Among 12 crystals of space group C222, one with a density of 7.50 g/cm³ is sought. The tolerance is 0.20 g/cm³. Calculations run one by one with GPAW and PBEsol. The candidates and their known mean atomic masses are listed below.

```
candidate     mean atomic mass (u)
HfMo2Si6                        60
Cr2WSi6                         51
ScGe2Sb3Se8                     85
HfW2Si6                         79
TiSi2O6                         22
Ti2VMoSi8                       39
HfSi2O6                         37
HfTi2VSi4Ge4                    61
TaNb2Ge6                        89
W2MoGe6                        100
Ge2SnO6                         40
Al8NiRhIr2                      63
```

This search draws on earlier results for crystals of space group C222. In those, the density was mostly higher when the mean atomic mass was higher. The next candidate is chosen accordingly.

Candidate one is TiSi2O6. The calculated value is 2.32 g/cm³. The target is higher. Hence Al8NiRhIr2 is tried, whose mean atomic mass is higher at 63 u. Its value is 6.83 g/cm³. The result falls short. Next comes HfW2Si6, with a higher mean atomic mass of 79 u. The calculation gives 9.34 g/cm³. No match was found. For the wanted crystal, the mean atomic mass should lie between 63 u and 79 u. This follows from the results so far and from the rule that guided the search. No candidate left untried falls between these values. The result nearest to this range was that of Al8NiRhIr2, at 6.83 g/cm³.